We search 8 crystals that contain tin for a Young's modulus of 102.1 GPa within 4.0 GPa, running r2SCAN in the unnamed plane-wave code for one candidate after another. Known values of mean nearest-neighbour distance from earlier calculations are collected here for all candidates.

| candidate | structure | mean nearest-neighbour distance (Å) |
|---|---|---|
| SiGe4Sn3 | P-43m | 2.52 |
| Si2GeSnO8 | C2 | 1.66 |
| AuSn3 | Cu3Au type | 3.26 |
| GeSn2Te4 | C2/m | 2.97 |
| Sn3N4 | I-43d | 2.05 |
| Ag2AuSn | P-6m2 | 2.91 |
| TiSnO4 | Pmmm | 1.99 |
| SnS | rock salt | 2.90 |

Among crystals that contain tin, a larger mean nearest-neighbour distance has mostly gone with a lower Young's modulus in earlier results. The search uses this to pick candidates.

First, TiSnO4 is calculated, giving a Young's modulus of 278.2 GPa. Above the target, so the search turns to a larger mean nearest-neighbour distance. AuSn3, at 3.26 Å, yields 12.3 GPa. Joining the last two results by a straight line gives a mean nearest-neighbour distance of about 2.83 Å. SnS, with 2.90 Å, is nearest among those left and yields 82.5 GPa. The result is below the target. We move to a smaller mean nearest-neighbour distance and try SiGe4Sn3 (2.52 Å), which gives 99.5 GPa. The search therefore ends here, with this crystal as the one sought.